## Screening crystals that contain germanium for a given effective electron mass

The aim is to find, among 9 crystals that contain germanium, a crystal whose effective electron mass is 0.87 mₑ to within 0.03 mₑ. The effective electron mass was computed with r2SCAN in VASP, one candidate at a time.

Earlier calculations give the band gap of every candidate. These values are collected in the table below.

| candidate | band gap (eV) |
|---|---|
| GeBi2Te2S2 (Cm) | 0.374 |
| Ca3GeS (Pnma) | 0.923 |
| Ge3Sb2Te3Se2S (Cm) | 0.498 |
| GeSnTeS (R3m) | 0.554 |
| GeC3O8 (C2) | 5.045 |
| SiGeO4 (Fmmm) | 4.824 |
| NaAg3Ge2S6 (P1) | 1.358 |
| Hf2SiGeO8 (Cmmm) | 2.250 |
| Si4GeSnN8 (Pm) | 3.296 |

Among crystals that contain germanium, a larger band gap mostly goes with a larger effective electron mass, according to earlier results. This guides which candidate to try next.

The search begins with Si4GeSnN8. Its effective electron mass is 0.45 mₑ. This is below the target, so we turned to GeC3O8, whose band gap of 5.045 eV is larger. Its result is 0.87 mₑ. This crystal is the one we were looking for, and the search ends here.